**Tuning the mean nearest-neighbour distance of TiCu (P4/nmm) by pressure**

This search finds the pressure for which TiCu (P4/nmm) reaches a mean nearest-neighbour distance of 2.598 Å, with a tolerance of 0.005 Å. Runs use PBE in GPAW. Runs are possible only at 0, 4, 8 and 16 GPa.

Run 1 is at 4 GPa: 2.584 Å. The current value is too low, and pressure usually brings the atoms closer together. The search therefore moves to 0 GPa. The result there is 2.608 Å. Look at 0 GPa and 4 GPa. No other setting lies between them. The target of 2.598 Å falls between their results. But both results miss the tolerance. So the search ends with 0 GPa as the closest, at 2.608 Å. Drawing a straight line between the two results gives about 1.7 GPa.